Goal: a minimum direct gap of 1.875 eV, within 0.100 eV. Candidates: 13 films that contain aluminium. Method: PBE in VASP 6.6.1, one candidate per run. From earlier calculations, the mean nearest-neighbour distance of each candidate is known:

| candidate | crystal structure | film | mean nearest-neighbour distance (Å) |
|---|---|---|---|
| AlGa4P5(100) | Imm2 | 3.9 Å | 2.30 |
| LiAlO2(11-20) | R-3m | 7.0 Å | 1.88 |
| MgAlGaO4(11-20) | R3m | 6.3 Å | 1.87 |
| AlP(11-20) | wurtzite | 15.5 Å | 2.36 |
| Al5As4P(100) | Imm2 | 8.0 Å | 2.42 |
| ScAlO3(001) | Pnma | 7.5 Å | 1.93 |
| Al5SbAs3P(11-20) | R3m | 8.2 Å | 2.45 |
| Al2Ga2AsP3(010) | Cm | 5.9 Å | 2.36 |
| AlAuC2N4(010) | C2/m | 6.3 Å | 1.41 |
| Al2GaP3(010) | Imm2 | 17.5 Å | 2.37 |
| Al4GaSb2As3(11-20) | R3m | 6.3 Å | 2.51 |
| AlGaInAs3(010) | Cm | 6.2 Å | 2.51 |
| NaAlAsI(110) | Fmmm | 14.7 Å | 2.69 |

Earlier results for films that contain aluminium show that a larger mean nearest-neighbour distance mostly goes with a smaller minimum direct gap. This guides the choice. For Al5SbAs3P(11-20), the first candidate, the minimum direct gap is 1.220 eV. Since the result is too low, we choose a crystal with a smaller mean nearest-neighbour distance. This is AlGa4P5(100), at 2.30 Å. Its result is 1.998 eV. The result is above the target. Next: a crystal with a larger mean nearest-neighbour distance, namely AlP(11-20) (2.36 Å). Result: 1.913 eV. So this is the crystal we were looking for.